Finding the biaxial strain in the (100) plane that gives Ga2InSb3 (I-4m2) a wanted mean nearest-neighbour distance

This entry determines, by PBEsol calculations in VASP, the biaxial strain in the (100) plane at which Ga2InSb3 (I-4m2) attains a mean nearest-neighbour distance of 2.7101 Å within 0.0020 Å. For this question I am restricted to runs at -1.2, 0, +1.2 and +2.4 %.

I start at 0 % and obtain 2.6867 Å. I next try +1.2 %, because the current value is too low and stretching a crystal usually moves its atoms apart. The run gives 2.6979 Å. A linear estimate from the last two runs puts the target near +2.5 %. I run at +2.4 %, the closest available setting, and get 2.7089 Å. The result falls inside the tolerance, and I stop the search at this point.